At which pressure does the volume per atom of CoW2B2 (Immm) come to 10.048 Å³, within 0.010 Å³? Calculations with PET-MAD-S 1.6, run in UPET, are used to find out. The settings open to calculation are limited to 0, 2, 4 and 6 GPa.

The initial calculation, at 6 GPa, returns 9.977 Å³. At this stage the result is too low. It is known that pressure lowers the volume per atom, so the search moved to 4 GPa, which gave 10.046 Å³. This lies within the tolerance, so the search ends here.